**AgCNO (Cmcm): finding the pressure that gives a chosen lattice parameter c**

This section determines the pressure at which AgCNO (Cmcm) attains a lattice parameter c of 5.6730 Å, with a tolerance of 0.0100 Å. All runs use r2SCAN+D3(BJ) in VASP 6.6.1. Runs are possible at 0, 2, 4, 6 and 8 GPa and at no other setting.

Starting at 0 GPa, we obtain 5.8417 Å. The current value is too high. Since pressure usually shortens the lattice parameters, the setting should move accordingly. The next run uses 2 GPa. Its value is 5.8126 Å.

The value moved toward the target without reaching it. We therefore go on to 4 GPa, which yields 5.7430 Å. A linear estimate from the last two runs puts the target near 6.0 GPa. We run at 6 GPa, the closest available setting, and obtain 5.6752 Å. The tolerance is satisfied. The search therefore ends.